For SnPbO3 (cubic perovskite), the pressure is varied until the lattice parameter a comes within 0.0030 Å of 4.0226 Å, with each setting calculated in VASP at the MS2 level. Runs are possible at the following settings only: 0, 2.5, 5 and 7.5 GPa.

Starting at 0 GPa, the first result is 4.0615 Å. The next setting is 2.5 GPa, since the value so far is too high and pressure usually shortens the lattice parameters. The run with 2.5 GPa returns 4.0425 Å. The last two runs are joined by a straight line, which meets the target at roughly 5.1 GPa. A run at 5 GPa, the nearest available setting, yields 4.0247 Å. With this result inside the tolerance, the search is complete after three runs.